### A target minimum direct gap among crystals of space group Cm

Among 11 crystals of space group Cm, we look for a minimum direct gap of 4.58 eV within 0.20 eV, computing each candidate with GLLB-SC in GPAW 26.7.0. We first relax all structures with r2SCAN and then run the calculations on them. The mean atomic mass is already known for every candidate. The table lists it:

| candidate | mean atomic mass (u) |
|---|---|
| Y2SiGeO7 | 36 |
| Al5GaSb6 | 78 |
| Pb7Te3Se3S | 150 |
| ZnCdHgTe3 | 127 |
| Al5GaP6 | 33 |
| Ge2Bi2Se5 | 106 |
| ZrHfTi2O8 | 41 |
| Ga6As5P | 69 |
| Cd2Bi2S4IBr | 98 |
| GaAlN2 | 31 |
| Li2AsPS6 | 31 |

Among crystals of space group Cm, a higher mean atomic mass has mostly gone together with a smaller minimum direct gap in earlier results, and the search makes use of this.

The first candidate is Ga6As5P, and its minimum direct gap comes out as 1.28 eV.

Since the result is too low, we go to a lower mean atomic mass: GaAlN2, at 31 u, gives 4.64 eV.

This crystal is the one the search looks for, and the search ends after two runs.